Target: a Poisson's ratio of 0.1341 for TiB2 (P6/mmm), within 0.0003, reached by adjusting the share of Ti replaced by Hf. Each run is a PBEsol calculation in VASP 6.6.1. No settings other than 0, 33.3, 66.7 and 100 % are available for runs.

First, 0 % is tried, giving 0.1208.
The result from the first run, made at one end of the settings, is too low. The search is thus confined to one side, and 66.7 % follows. The value obtained is 0.1342.
With this, the target of 0.1341 is matched within the tolerance. The search ends here.
Interpolation between runs puts exactly 0.1341 at about 66.2 %.